### Screening crystals that contain oxygen for a given effective electron mass

This section searches 8 crystals that contain oxygen for an effective electron mass of 0.25 mₑ, with a tolerance of 0.01 mₑ. The effective electron mass of each candidate is computed in turn with FLEUR MaX-R8.1 at the PW91 level. The crystal structures had been relaxed with r2SCAN before these calculations.

The table below lists the minimum direct gap of each candidate, taken from earlier calculations.

```
candidate         structure  minimum direct gap (eV)
La2ScAlO6              I4/m                      3.6
BaO2                 I4/mmm                      2.3
CaZrO3     cubic perovskite                      3.7
MgZrO3     cubic perovskite                      1.1
ZrTiSn2O6             Fm-3m                      1.8
BaHfSO2              P4/mmm                      2.4
SrZrO3     cubic perovskite                      3.7
BaZrO3     cubic perovskite                      3.4
```

Earlier results for crystals that contain oxygen show that those with a larger minimum direct gap mostly have a larger effective electron mass. This was used to guide the choice.

BaHfSO2 is calculated first. Its effective electron mass is 0.40 mₑ.

The result is too high, so a crystal with a smaller minimum direct gap is chosen next: ZrTiSn2O6, with 1.8 eV. It gives 0.25 mₑ.

The search ends here, as this crystal fits the target. In total, two runs were made.